The minimum direct gap of CdGeP2 (I-42d) is to be brought to 0.46 eV, within 0.02 eV, by varying the biaxial strain in the (001) plane. Each run is a PBEsol calculation in GPAW. Runs are possible only at the following settings: 0, +1.5, +3 and +4.5 %.

The first run, at 0 %, gives 0.80 eV. The value from the first run, taken at an end of the range, is too high. This leaves the settings on one side only, and +1.5 % comes next, giving 0.68 eV. By a straight line through the last two points, the target lies at about +4.3 %. +4.5 % is nearest and gives 0.45 eV. That is within the tolerance. The search stops here, after three runs.

In order, the runs were as follows.

\begin{tabular}{lr}
\hline
strain (\%) & minimum direct gap (eV) \\
\hline
0 & 0.80 \\
1.5 & 0.68 \\
4.5 & 0.45 \\
\hline
\end{tabular}